**Setting the minimum direct gap of Sc2AlGa3N6 (P3m1) by strain along [0001] under uniaxial stress**

Target: a minimum direct gap of 1.690 eV for Sc2AlGa3N6 (P3m1), within 0.020 eV. Setting: strain along [0001] under uniaxial stress. Method: PBEsol in Quantum ESPRESSO 7.5. For this, the options are -2, -1, 0, +1 and +2 %, with nothing outside that list.

The search opens with a run at -1 %. The result is 1.910 eV.

This is too high, and the right direction is not yet known. At 0 %, the second run gives 1.820 eV.

A linear estimate from the last two runs points to about +1.4 %. The closest setting we can use is +1 %, and it gives 1.730 eV.

Right direction, but still short of the target. The next run is further along, at +2 %, and gives 1.639 eV.

The search ends without a match. The target of 1.690 eV falls between the results for the neighbouring settings +1 % and +2 %, and both miss the tolerance. +1 % comes closest with 1.730 eV. Interpolating linearly puts the target at roughly +1.4 %.